### Selecting one of the crystals of space group I4/mmm by its mean nearest-neighbour distance

The question was which of 10 crystals of space group I4/mmm had a mean nearest-neighbour distance of 2.48 Å, within 0.03 Å. The mean nearest-neighbour distance was calculated with LDA in Quantum ESPRESSO 7.5, one candidate at a time.

The table below lists the mean atomic mass of the candidates, which was known before the search began.

```
candidate,mean atomic mass (u)
NbAu2,162
V2Al,43
Nb2W2Mo,130
ZrHf2C3,81
Pb5Te2S3,139
CuO,40
ScAg2,87
TiGa3,64
Nb2W,123
TiH2,17
```

In choosing among the candidates, use was made of earlier results for crystals of space group I4/mmm: those with a higher mean atomic mass had mostly shown a larger mean nearest-neighbour distance. For ScAg2, the first candidate, the mean nearest-neighbour distance was 2.84 Å. Too high a value led to CuO, whose mean atomic mass of 40 u was lower. The calculation gave 2.05 Å. A straight line through the last two results put the target at a mean atomic mass of about 66 u. Of the candidates left, TiGa3 came nearest, at 64 u, and it gave 2.62 Å. A straight line through the two most recent results met the target at a mean atomic mass of about 58 u. Since V2Al came nearest with 43 u, it was taken next and gave 2.52 Å. At this stage the search was ended, having found no crystal that met the requirement. The guiding rule, applied to the results so far, called for a mean atomic mass between 40 u and 43 u. The untried candidates were examined and none lay within those bounds. V2Al had given the nearest result, with 2.52 Å.